Calculations with HSEsol in the unnamed plane-wave code search 9 crystals of three elements for a minimum direct gap of 2.16 eV, within 0.10 eV, one candidate at a time. The crystal structures rest on a relaxation with PBE, carried out before the present calculations. We already know the mean atomic mass of every candidate and list it below.

| candidate | structure | mean atomic mass (u) |
|---|---|---|
| AlGa6N7 | C2/m | 39 |
| Ti3Si3N8 | P-6 | 24 |
| Li7SbO6 | R3 | 19 |
| YInO3 | R32 | 50 |
| Y3In2N5 | R-3m | 57 |
| YAlO3 | R32 | 33 |
| Na3CuI4 | R-3m | 80 |
| Zn2Cd3S5 | Cm | 63 |
| LiTaO3 | R3c | 47 |

Among crystals of three elements, a higher mean atomic mass mostly goes with a smaller minimum direct gap, as earlier results show. The search uses this to pick candidates.

For the first candidate, Ti3Si3N8, the calculation gives 3.28 eV. To bring the result down, the next candidate is AlGa6N7, whose mean atomic mass of 39 u is higher. It gives 2.08 eV. This meets the target of 2.16 eV, so this crystal is the one sought.